For CdZnS2 (P3m1), which biaxial strain in the (0001) plane brings the volume per atom to 22.8 Å³, within 0.1 Å³? Each trial is an AM05 calculation in Quantum ESPRESSO. The available settings are -2.4, -1.2, 0, +1.2 and +2.4 %. There are no runs at any other setting.

Starting point: 0 %, which gives 22.1 Å³. We know that stretching a crystal usually gives it more volume. With the current value too low, that points to +1.2 %, and the run there gives 22.4 Å³. A linear estimate from the last two runs gives about +2.8 %. The closest available setting is +2.4 %, and it gives 22.8 Å³. That is within the tolerance, so the search stops here.

For reference, the runs just described, in the order they were carried out:

| strain (%) | volume per atom (Å³) |
|---|---|
| 0 | 22.1 |
| 1.2 | 22.4 |
| 2.4 | 22.8 |